This report covers a search for the biaxial strain in the (0001) plane that gives GaFe3 (P6_3/mmc) a maximum atomic spin moment of 2.541 μB within 0.005 μB, based on r2SCAN calculations in GPAW 26.7.0. Structures used here come from an earlier relaxation with PBEsol. Calculations are restricted to the settings -1.5, 0, +1.5 and +3 %.

The initial calculation is made at 0 % and returns 2.508 μB. Since the value is too low and one run does not show the trend, the next run is at +1.5 %. Result: 2.543 μB. This is within tolerance of the target, and the search ends. An interpolation between the runs places exactly 2.541 μB at about +1.41 %.